### Progress on matching a set shear modulus among crystals that contain bismuth

We have been working through 15 crystals that contain bismuth to find one with a shear modulus of 26.04 GPa, within 2.00 GPa, by calculating the shear modulus of each candidate in turn with SevenNet-0 in SevenNet. The table below lists the mean nearest-neighbour distance of the candidates, taken from calculations carried out earlier.

| candidate | structure | mean nearest-neighbour distance (Å) |
|---|---|---|
| TaPb2BiO6 | R-3 | 2.17 |
| CoRuBi2O6 | P4/mmm | 2.11 |
| BaYbMg4Bi4 | C2/m | 3.04 |
| LiSn2BiO6 | R3 | 2.12 |
| AuBi2 | fluorite | 3.06 |
| TiFe2BiO6 | R3 | 2.00 |
| Mg10GaBi | C2 | 3.10 |
| NaBiTe2 | R-3m | 3.20 |
| Ca3In2Bi4 | Pnnm | 3.10 |
| GaIn2BiSe6 | R3 | 2.69 |
| GaBiO3 | P6_3/mmc | 2.05 |
| Nb4AgBiO12 | P-1 | 1.92 |
| Na6BiSbO8 | P2 | 2.17 |
| Bi4AsIO4 | C2/m | 2.48 |
| Sn2BiSbO7 | Imma | 2.15 |

For crystals that contain bismuth, previous results indicate that the shear modulus tends to be lower where the mean nearest-neighbour distance is larger, and the choice of the next candidate followed this trend.

1. Our starting point was GaBiO3, for which the calculation gave 42.21 GPa.
2. That was higher than wanted, so the search continued with Bi4AsIO4, which has a larger mean nearest-neighbour distance at 2.48 Å. Its result was 25.35 GPa.

This is the crystal that was sought, so the search ended here after two runs.